We look for the strain along [001] under uniaxial stress at which the uniaxial stress of K2O (antifluorite) reaches -0.5 GPa, within 0.1 GPa, and answer this with PET-MAD-S 1.6 calculations in UPET. At present the workflow accepts just the settings -1.6, -0.8, +0.8 and +1.6 %.

At +0.8 %, the first calculation yields 0.6 GPa.

The last run leaves the value too high. It is known that more stretching needs more tensile stress. Accordingly, the next run takes -1.6 %, giving -1.0 GPa.

A straight line through the last two runs reaches the target at about -0.85 %. The nearest available setting is -0.8 %, and it gives -0.5 GPa.

The result matches -0.5 GPa within the tolerance, and the search stops after three runs.